At which biaxial strain in the (001) plane does CuBS2 (I-42d) reach a minimum direct gap of 1.51 eV, within 0.02 eV? This is determined by calculations with LDA in GPAW. Input structures: relaxed with PBEsol. The data set contains runs at -2.4, -1.2, 0, +1.2 and +2.4 % and at no other settings.

The first run, at 0 %, gives 1.63 eV.
Too high. To find the direction, the next run is made at -2.4 %, giving 1.90 eV.
A straight line through the last two runs reaches the target at about +1.1 %. The nearest available setting is +1.2 %, which gives 1.52 eV.
The result matches 1.51 eV within the tolerance. The search ends after three runs.

For reference, the complete list of runs follows, ordered by time of execution.

| strain (%) | minimum direct gap (eV) |
|---|---|
| 0 | 1.63 |
| -2.4 | 1.90 |
| 1.2 | 1.52 |